# Search among crystals of space group P3m1 for a target transverse speed of sound

Among 11 crystals of space group P3m1, one with a transverse speed of sound of 2.35 km/s, within 0.04 km/s, was sought. Candidates were calculated one after another with Stillinger-Weber in LAMMPS 22 Jul 2025.

Each candidate's mean atomic mass was available in advance and is tabulated here.

```
candidate	mean atomic mass (u)
Hg6TeS5	124.29
Hg2TeS	140.21
Zn3HgSe4	89.08
Cd8TeSe3S4	87.00
Zn3HgS4	65.62
Zn4Te2SeS	78.47
Hg3TeSeS	140.07
Cd2TeS	96.12
Cd3HgTe2Se2	118.87
Cd6TeSe3S2	91.92
Zn3HgTe4	113.39
```

Earlier data on crystals of space group P3m1 linked a higher mean atomic mass with a lower transverse speed of sound in most cases. This relation, limited to crystals of space group P3m1, directed the search. The search began with Zn3HgTe4, which gave 1.71 km/s. Since the value fell short of the target, Zn4Te2SeS was chosen for its lower mean atomic mass of 78.47 u. Its result was 2.56 km/s. A straight line through the last two results put the target at a mean atomic mass of about 87.10 u. Of the remaining candidates, Cd8TeSe3S4 came nearest (87.00 u) and gave 2.48 km/s. Linear estimate of the mean atomic mass at the target: about 100.86 u. Nearest remaining candidate: Cd2TeS (96.12 u). Result: 2.19 km/s. The last two results, joined by a straight line, pointed to a mean atomic mass of about 91.09 u. Among the remaining crystals, Cd6TeSe3S2 was closest at 91.92 u, giving 2.35 km/s. The match was found here, after five runs.